The question is which of 9 crystals that contain niobium has a maximum atomic spin moment of 0.92 μB, within 0.09 μB. We calculate the maximum atomic spin moment one candidate at a time, with PBE in CP2K.

The table below gives the density of states near the Fermi level of the candidates, as found in earlier calculations.

```
candidate  structure  DOS within 0.2 eV of the Fermi level (states/eV per atom)
NbAlCoNi        P4mm                                                        0.7
TaNbCoRu5       Pmm2                                                        1.2
ZrNbCrN3        Imm2                                                        0.5
TiNbCoSi2      I-4m2                                                        0.9
Sr2NbRuO6       I4/m                                                        0.3
TiNbAl4         F222                                                        1.0
NbCrSiC       P4/mmm                                                        0.5
NbCrC2        P4/mmm                                                        0.5
TiNbO4         I-4m2                                                        0.6
```

Among crystals that contain niobium, a higher density of states near the Fermi level has mostly gone with a smaller maximum atomic spin moment in earlier results. We use this to decide which candidate to try.

First we calculate TaNbCoRu5 and obtain 0.00 μB. Since the value is too low, we pick a candidate with a lower density of states near the Fermi level. That is TiNbAl4, at 1.0 states/eV per atom, which yields 0.53 μB. Treating the last two results as lying on a straight line, we expect the target near a density of states near the Fermi level of 0.9 states/eV per atom. We take TiNbCoSi2, whose density of states near the Fermi level of 0.9 states/eV per atom is closest, and get 0.97 μB. The search is complete after three runs, since this crystal meets the requirement.